At which strain along [001] under uniaxial stress does the minimum direct gap of Si2N2O (Cmc2_1) reach 7.841 eV, within 0.008 eV? We answer this with GLLB-SC calculations in GPAW. Structures used here come from earlier relaxations with PBE. Runs are possible only at -1, -0.5, 0, +0.5 and +1 %, so the answer is limited to these settings.

At -0.5 %, the first result is 7.918 eV. The first value is too high, and one point gives no direction. The run at 0 % returns 7.880 eV.

From the last two runs, a linear estimate gives +0.51 %. At +0.5 %, the closest available setting, the result is 7.836 eV. With this, the target is met and the search is complete.